Finding the pressure at which Co3PtSiS2 (R-3m) reaches a target density of states near the Fermi level

The aim is to find the pressure at which Co3PtSiS2 (R-3m) has a density of states near the Fermi level of 0.80 states/eV per atom, to within 0.01 states/eV per atom. I use RPBE in GPAW. Before these calculations, all structures were relaxed with PBEsol. Available settings: 0, 5, 10, 15 and 20 GPa. Calculations at other settings are not possible.

At 0 GPa, the result is 0.73 states/eV per atom. My first run used the setting at one end of the range, and its result came out too low. That leaves only settings on one side, so I ran 5 GPa next, which gives 0.81 states/eV per atom.

That is within the tolerance, so the search ends here. I estimate by interpolation that exactly 0.80 states/eV per atom corresponds to about 4.38 GPa.